Identification of a crystal with a given maximum zone-centre phonon frequency without LO shift from among crystals that contain antimony

Among 15 crystals that contain antimony, one is sought whose maximum zone-centre phonon frequency without LO shift equals 238 cm⁻¹ within 10 cm⁻¹. The candidates are calculated one after the other with PET-OMAD-S in UPET 0.3.1.

The following table gives the mean atomic mass of all candidates, as known beforehand.

| candidate | structure | mean atomic mass (u) |
|---|---|---|
| Al5Sb3As2 | Imm2 | 65.0 |
| AlGaSbN | P-6m2 | 58.1 |
| TaMo2SbN2 | P4mm | 87.1 |
| HfIrSb | half-Heusler | 164.2 |
| ScAl2Sb3 | P-6m2 | 77.4 |
| Ga2InSbAs2 | I-4m2 | 87.6 |
| Sb2Se | I4_1/amd | 107.5 |
| K4ZnSbAs | R3m | 59.8 |
| AlIn2Sb2P | I-4m2 | 88.5 |
| SrCd2Sb2 | P-3m1 | 111.2 |
| In2Sb2Te5Se | Cm | 119.0 |
| In4SbP3 | I-42m | 84.2 |
| SbAsTe2S | Cm | 96.8 |
| AlGa2Sb3 | I-4m2 | 88.6 |
| Al2SbP2N | I-4m2 | 41.9 |

The choice is guided by earlier results for crystals that contain antimony: where the mean atomic mass is higher, the maximum zone-centre phonon frequency without LO shift mostly takes a smaller value.

The first candidate is Al5Sb3As2, whose maximum zone-centre phonon frequency without LO shift comes out as 344 cm⁻¹. The value is too high. Taking AlGa2Sb3 next, whose mean atomic mass is 88.6 u and thus higher, gives 325 cm⁻¹. Since the value is too high, a candidate with a higher mean atomic mass is chosen, namely Sb2Se (107.5 u). The calculation gives 167 cm⁻¹. A straight line through the last two results puts the target at a mean atomic mass of about 99.0 u. Of the crystals left, SbAsTe2S comes nearest, with 96.8 u. It gives 244 cm⁻¹. This crystal is therefore the one sought, and the search ends.